The question considered here is which pressure gives LaN (rock salt) a volume per atom of 17.45 Å³, to within 0.07 Å³. It is answered with vdW-DF3-opt2 calculations carried out in Quantum ESPRESSO 7.5. The set of settings at which calculations were possible is limited to 0, 3, 6 and 9 GPa.

The first calculation, at 0 GPa, gives 18.32 Å³. The value obtained so far is too high. Since pressure lowers the volume per atom, the next run uses 6 GPa, which gives 17.58 Å³. The direction was correct but the step too small. A further run at 9 GPa yields 17.23 Å³. No available setting meets the target. The target of 17.45 Å³ lies between the results for the neighbouring settings 6 GPa and 9 GPa, yet neither result falls within the tolerance. The closer of the two is 6 GPa, with 17.58 Å³. Linear interpolation between them reaches the target at approximately 7.1 GPa.

A summary of all runs, in the sequence in which they were made, is provided below.

```
pressure (GPa)  volume per atom (Å³)
0                              18.32
6                              17.58
9                              17.23
```